## Selecting crystals that contain iridium by maximum zone-centre phonon frequency without LO shift

This entry seeks, among 12 crystals that contain iridium, one with a maximum zone-centre phonon frequency without LO shift of 373.8 cm⁻¹, within 20.0 cm⁻¹. The maximum zone-centre phonon frequency without LO shift is calculated for one candidate at a time with PET-MAD-S 1.6 in UPET. For every candidate the mean atomic mass is already available:

| candidate | structure | mean atomic mass (u) |
|---|---|---|
| AgIrTe4 | P2_1/c | 135.1 |
| NbAl2Ir | P4/mmm | 84.8 |
| Ti3In3Ir2 | P-62m | 109.1 |
| AlAg2Ir2As | P4mm | 117.0 |
| In4AuIr | R-3m | 141.4 |
| IrO2 | rutile | 74.7 |
| IrWGe2 | Heusler | 130.3 |
| Ir2N | P6_3/mmc | 132.8 |
| SrYIr4C4 | F222 | 99.3 |
| IrMoO5 | Pmma | 52.6 |
| CuIr2W | P4/mmm | 158.0 |
| CuIrGe2 | Pnnm | 100.3 |

Earlier results for crystals that contain iridium show that those with a higher mean atomic mass mostly have a lower maximum zone-centre phonon frequency without LO shift. This guides the choice among the candidates.

For IrO2, the first candidate, the calculation gives 760.8 cm⁻¹.

Since the result exceeds the target, AlAg2Ir2As follows, its mean atomic mass being higher at 117.0 u. The result is 376.2 cm⁻¹.

This crystal matches the target of 373.8 cm⁻¹ and is the one that was looked for. The search ends after two runs.